Here we search 14 crystals that contain arsenic for a Debye temperature of 501.35 K within 10.00 K. We run r2SCAN+D3(BJ)-ATM calculations in the unnamed plane-wave code, one candidate after the other.

For every candidate we already know the mean atomic mass, as the following table shows.

```
candidate       structure  mean atomic mass (u)
GaIn3As3P            Amm2                  83.7
Al3AsP2              Imm2                  36.3
In4SbAs3            P-43m                 100.7
Al2SbAs              P3m1                  62.7
GaIn3BiAs3           Amm2                 106.0
Al3Sb2As             P3m1                  66.6
AlGaAsP        I2_12_12_1                  50.7
InAs          zinc blende                  94.9
Al3AsP2              P3m1                  36.3
In4SbAsP2            Pmm2                  89.7
GaIn3SbAs3           Amm2                  95.1
Al2In2SbAsP2         Pmm2                  67.8
GaAlAs2             P-4m2                  61.6
Ga2SbAs              P3m1                  84.0
```

Among crystals that contain arsenic, a higher mean atomic mass has mostly gone with a lower Debye temperature in earlier results. This tells us where to look first.

The search starts at Al2SbAs, and the Debye temperature we obtain is 342.27 K.

To bring the result up, we pick a crystal with a lower mean atomic mass, namely Al3AsP2 (Imm2) at 36.3 u. The calculation gives 498.63 K.

This crystal is the one we were looking for, since its result lies within the tolerance of the target.